For MgZn3O4 (Amm2), we search for the biaxial strain in the (010) plane that gives a volume per atom of 12.19 Å³ within 0.02 Å³. The calculations use PBE+D3(BJ) in SIESTA. The available settings are -3.6, -2.4, -1.2 and 0 %, and no others.

The first run, at 0 %, gives 12.62 Å³. The value so far is too high. Since stretching a crystal usually gives it more volume, the next run moves to −2.4 %, which gives 12.33 Å³. The last two runs, joined by a straight line, point to about −3.6 %. At −3.6 %, the nearest available setting, the result is 12.18 Å³. This lies within the tolerance of the target, so the search ends.